# Tuning the volume per atom of Al2In3AsN4 (R3m) through the share of N replaced by P

Which share of N replaced by P puts the volume per atom of Al2In3AsN4 (R3m) at 24.09 Å³, allowing 0.40 Å³ either way? Runs with PBEsol in VASP 6.6.1 provide the answer. The calculations could be run only at 0, 50, 87.5 and 100 %.

At 50 %, the first calculation yields 19.33 Å³.
The value is too low. One run cannot tell us the direction, so we try 87.5 % next. The result is 22.65 Å³.
The step helped, but it fell short. We go further, to 100 %. There the value is 23.82 Å³.
That is within the tolerance, so the search ends here.